Our task is to find the share of Te replaced by Se that brings the mean nearest-neighbour distance of Bi5SbTe9 (single layer) to 2.8580 Å, within 0.0100 Å. Each trial is a calculation with PBEsol, run in the unnamed code. Only a fixed set of settings can be run: 0, 11.1, 66.7, 77.8 and 100 %.

A first calculation at 66.7 % gives 2.8948 Å. That is too high. One run does not show which way to go, so a second run follows at 11.1 %. It gives 3.0121 Å. A straight line through the last two runs reaches the target at about 84 %. The nearest available setting is 77.8 %, which gives 2.8847 Å. Drawing a straight line through the last two results, we expect the target near 92 %. We run at 100 %, the closest setting available, and obtain 2.8597 Å. That is close enough to 2.8580 Å, and we can stop here.